### The minimum direct gap of crystals that contain aluminium: a targeted search

This page records a search among 9 crystals that contain aluminium for a minimum direct gap of 4.624 eV (tolerance 0.200 eV). Each candidate was calculated individually with HSE06 as implemented in VASP 6.6.1. The crystal structures used here had previously been relaxed with PBEsol. The mean atomic mass is available for all candidates and is tabulated here.

<table>
<tr><th>candidate</th><th>structure</th><th>mean atomic mass (u)</th></tr>
<tr><td>BaZrAl2O6</td><td>R32</td><td>37.85</td></tr>
<tr><td>Al2InAs2N</td><td>I-4m2</td><td>55.44</td></tr>
<tr><td>SrLaTiAlO6</td><td>F-43m</td><td>39.74</td></tr>
<tr><td>Mg2Sc2AlGaO8</td><td>Pm</td><td>25.94</td></tr>
<tr><td>Al3InO6</td><td>R3</td><td>29.18</td></tr>
<tr><td>Al2SiO5</td><td>Pnma</td><td>20.26</td></tr>
<tr><td>AlInTe2</td><td>Pnma</td><td>99.25</td></tr>
<tr><td>AlIn2BN4</td><td>Pm</td><td>40.43</td></tr>
<tr><td>Al5InAs6</td><td>Cm</td><td>58.27</td></tr>
</table>

The selection is guided by earlier results for crystals that contain aluminium: in these, a higher mean atomic mass mostly goes with a smaller minimum direct gap. Starting with Al2InAs2N, the result is 0.415 eV. The next candidate is Al2SiO5, selected for its lower mean atomic mass of 20.26 u, since the previous value was too low. Its result is 7.227 eV. Linear estimate from the last two results: a mean atomic mass of about 33.70 u. The closest remaining candidate is BaZrAl2O6, at 37.85 u. It gives 4.628 eV. The result falls within the tolerance, so this crystal is the one that was looked for, and the search ends after three runs.